Memo: work function requirement and candidate selection among films that contain palladium

This memo reports a search among 12 films that contain palladium for one with a work function of 4.792 eV, to within 0.060 eV. Candidates are calculated one after another with LDA using GPAW.

The table below lists the mean nearest-neighbour distance of each candidate, taken from earlier calculations.

```
candidate        crystal structure                    film  mean nearest-neighbour distance (Å)
Rb2PdTe2(100)                 Immm                   6.0 Å                                2.913
MnPdGe(10-10)                P-62m                  16.0 Å                                2.501
NiPdSi2(010)                Pmn2_1                  16.0 Å                                2.312
CoPd(10-10)                  P-3m1                   9.1 Å                                2.436
PdSe2(100)                    Pa-3                  12.4 Å                                2.449
LaGa3Pd(100)                 I-4m2                   6.3 Å                                2.604
ZnPd(11-20)                   R-3m                   5.7 Å                                2.493
Al4Cu2AgPd(110)                  –  8 Å, Pd at the surface                                2.518
PdPtSe2S2(001)              P2_1/c                  11.3 Å                                2.266
Li2AgPd(110)               Heusler                   4.2 Å                                2.630
NiPd(0001)                       –  8 Å, Pd at the surface                                2.410
NiPdSiGe(010)               Pmn2_1                   5.5 Å                                2.323
```

Among films that contain palladium, a larger mean nearest-neighbour distance has mostly gone with a smaller work function in earlier results, and the search uses this as a guide.

Run 1: Rb2PdTe2(100), with 3.289 eV. The value is below target. A smaller mean nearest-neighbour distance should help, so Al4Cu2AgPd(110) (mean nearest-neighbour distance 2.518 Å) was run next and gives 4.732 eV. That matches the target of 4.792 eV, and the search ends after two runs.